# Finding a crystal with the right effective electron mass among crystals that contain boron

Using r2SCAN+rVV10 in VASP, we calculate the effective electron mass of one candidate at a time, looking among 12 crystals that contain boron for one that gives 0.333 mₑ within 0.030 mₑ.

Earlier calculations give the band gap for every candidate, as shown in the following table.

| candidate | structure | band gap (eV) |
|---|---|---|
| Ga2InBN4 | P3m1 | 1.4 |
| B3PN2 | Cmcm | 1.1 |
| LiMgBO3 | C2/c | 5.5 |
| YGa2BN4 | P3m1 | 1.6 |
| GaB5N6 | P-62m | 4.0 |
| AlB2N3 | C2/m | 3.4 |
| B2PN | C2/m | 0.8 |
| Sc5BN6 | R32 | 2.0 |
| BAs | P-6m2 | 0.7 |
| GaB5P3N3 | Amm2 | 0.8 |
| TaBC2 | P6_3mc | 0.5 |
| GaBN2 | Amm2 | 3.2 |

For crystals that contain boron, earlier results suggest that a larger band gap usually goes with a larger effective electron mass. This helps us decide which candidate to try.

To begin, we take GaBN2, which gives 0.550 mₑ. We are above the target, so we go to Sc5BN6, whose band gap of 2.0 eV is smaller. This gives 1.024 mₑ. Against our expectation, Sc5BN6 gives a result further from the target. Clearly more than the band gap matters here, and we carry on. To bring the value down toward the target, we try BAs, with a smaller band gap of 0.7 eV. The result is 0.348 mₑ. This crystal matches the target closely enough, and the search is complete.